Worked exercise: screening crystals of three elements for a given Debye temperature

We searched among 14 crystals of three elements for one with a Debye temperature of 399.07 K, within 20.00 K, calculating the Debye temperature of one candidate at a time with PBE in VASP.

The table below lists the volume per atom of each candidate, taken from earlier calculations.

| candidate | volume per atom (Å³) |
|---|---|
| CaHfO3 (cubic perovskite) | 13.8 |
| CoRu2W (P4/mmm) | 13.5 |
| ScAl3N4 (Pm-3m) | 9.4 |
| SrInN (P4_2/mmc) | 22.7 |
| NaLiHg (P-6m2) | 23.7 |
| Al5AsP4 (R3m) | 21.4 |
| AlInO3 (cubic perovskite) | 10.3 |
| Ca3SnO (Pm-3m) | 22.8 |
| Sc3In2N5 (I4/mmm) | 12.2 |
| In3NiAg (P3m1) | 20.7 |
| MnCdO2 (C2/m) | 12.3 |
| LaSb2As3 (P-6m2) | 26.9 |
| Cd2SeS (P-4m2) | 27.9 |
| GaIn3N4 (P-43m) | 14.9 |

For crystals of three elements, earlier results indicated that a larger volume per atom mostly went with a lower Debye temperature. We used this to choose among the candidates. For the first candidate, Al5AsP4, the calculation gave 500.05 K. Since the last result was too high, a candidate with a larger volume per atom was taken. For Ca3SnO (22.8 Å³), 404.89 K was obtained. The result was within the tolerance of the target, which identified this crystal as the one sought.